This entry records a search for the share of Hf replaced by Zr at which Hf3SeS5 (single layer) attains a lattice parameter a of 6.40 Å to within 0.01 Å, using PET-MAD-S 1.6 in UPET. For this question the available runs cover 0, 33.3, 66.7 and 100 % only.

At 66.7 %, the starting point, the calculation yields 6.43 Å. The result is above what is sought. To learn which way the setting should change, a second calculation is done at 100 %, which gives 6.46 Å.

A straight line through the last two runs reaches the target at about 33 %. The nearest available setting is 33.3 %, which gives 6.40 Å. This meets the target of 6.40 Å within the tolerance, and the search is complete.

All runs from the steps above are collected in the table below, kept in the order in which they were done.

```
share replaced (%),a (Å)
66.7,6.43
100,6.46
33.3,6.40
```